Using rVV10 in Quantum ESPRESSO, calculate the band gap of 12 crystals that contain germanium one by one until one comes to 0.7 eV within 0.1 eV. These calculations use geometries relaxed earlier with PBEsol.

The mean atomic mass of each candidate is already known:

```json
[
  {"candidate": "ZrVSiGe", "structure": "Pmm2", "mean atomic mass (u)": 60.72},
  {"candidate": "ZrSi3Ge2C2", "structure": "R3m", "mean atomic mass (u)": 43.10},
  {"candidate": "Ge3Sn3N8", "structure": "P-6", "mean atomic mass (u)": 49.01},
  {"candidate": "HfSiGeN4", "structure": "Cm", "mean atomic mass (u)": 47.89},
  {"candidate": "Ru2SiGe", "structure": "P4/mmm", "mean atomic mass (u)": 75.71},
  {"candidate": "HfVSiGe", "structure": "Pmm2", "mean atomic mass (u)": 82.54},
  {"candidate": "SiGeO4", "structure": "P2_1", "mean atomic mass (u)": 27.45},
  {"candidate": "ZrHfV2Si2Ge2", "structure": "Pmm2", "mean atomic mass (u)": 71.63},
  {"candidate": "SiGeN2O", "structure": "Cc", "mean atomic mass (u)": 28.95},
  {"candidate": "Ge2SnC3", "structure": "Imm2", "mean atomic mass (u)": 50.00},
  {"candidate": "Ge2Pb3Te5", "structure": "R-3m", "mean atomic mass (u)": 140.49},
  {"candidate": "HfGe2N4", "structure": "R3m", "mean atomic mass (u)": 54.25}
]
```

Guide for the search: among crystals that contain germanium, the mean atomic mass and the band gap have mostly moved in opposite directions in earlier results, a higher mean atomic mass going with a smaller band gap.

The first crystal calculated is HfSiGeN4, giving 1.8 eV.

That is above the target. Moved to a higher mean atomic mass with ZrHfV2Si2Ge2, at 71.63 u. Result: 0.0 eV.

From a linear estimate the target should lie at a mean atomic mass of about 62.40 u. The nearest candidate still untried is ZrVSiGe, at 60.72 u, which gives 0.0 eV.

Too low, so next a crystal with a lower mean atomic mass: Ge3Sn3N8 (mean atomic mass 49.01 u), which gives 0.7 eV.

This is the crystal sought (target 0.7 eV). Search stopped after four runs.